At which biaxial strain in the (100) plane does Zr3Ru2WSi3 (Amm2) reach a density of 8.598 g/cm³, within 0.006 g/cm³? We determine this by PBEsol calculations with ABINIT 10.8.3. In this protocol, the allowed settings are fixed to 0, +0.5, +1 and +1.5 %. Intermediate settings cannot be run.

We start at 0 % and obtain 8.675 g/cm³. Known from physics: stretching a crystal usually lowers its density. With the current value too high, the search moves to +0.5 % and obtains 8.638 g/cm³. A straight line through the two latest points gives about +1.04 %. We run the nearest available setting, +1 %, and get 8.600 g/cm³. The result is within the tolerance, which completes the search. In total we made three runs.